So here's the problem: for ZrMo3N4 (P-3m1), what pressure gives a density of 8.77 g/cm³, to within 0.02 g/cm³? We'll work it out with r2SCAN calculations in the unnamed plane-wave code. The set of possible runs is limited to 0, 3, 6, 9 and 12 GPa.

The first run, at 0 GPa, gives 8.61 g/cm³. The value so far is too low. We know that pressure raises the density, so the next setting should lie on the side that corrects this. That points to 3 GPa, which gives 8.69 g/cm³.

A linear estimate from the last two points puts the target near 6.0 GPa. So we go to 6 GPa, the closest available setting, and get 8.77 g/cm³. That is within the tolerance, so the search ends here, after three runs.

To keep track, the table below lists every run so far in the order it was carried out.

| pressure (GPa) | density (g/cm³) |
|---|---|
| 0 | 8.61 |
| 3 | 8.69 |
| 6 | 8.77 |